I wanted to know at which number of layers the band gap of ZrSeS (P-3m1) would come to 1.179 eV, within 0.040 eV. This was worked out with r2SCAN+rVV10 calculations in VASP 6.6.1. Before these calculations, all structures had been relaxed with PBE+D3(BJ). Because runs were possible at 1, 2, 3 and 4 layers only, the search was restricted to this set of settings.

A first run was made at 2 layers. It gave 0.916 eV. The value was below the target. Since one run could not show the direction, a second run was made at 4 layers, which gave 0.372 eV. The change moved away from the target, so I went to the other side, to 1 layer. It gave 1.170 eV. This met the target of 1.179 eV within the tolerance, so the search was complete.